Here we search for the pressure that gives InB3As2N2 (R3m) a volume per atom of 11.305 Å³, with a tolerance of 0.050 Å³, by running GFN1-xTB calculations in tblite. Runs are available at 0, 4, 8, 12 and 16 GPa and at no other settings.

Our starting point is 0 GPa, which gives 12.112 Å³. It helps to recall that pressure lowers the volume per atom. With the value too high, this points us toward 8 GPa, which gives 11.506 Å³. A linear estimate from the last two runs points to about 10.7 GPa. The nearest setting available is 12 GPa, and there the result is 11.278 Å³. This is within the tolerance of the target, so the search ends here after three runs.

Below is the full list of runs from the steps above, kept in the order in which they were made.

| pressure (GPa) | volume per atom (Å³) |
|---|---|
| 0 | 12.112 |
| 8 | 11.506 |
| 12 | 11.278 |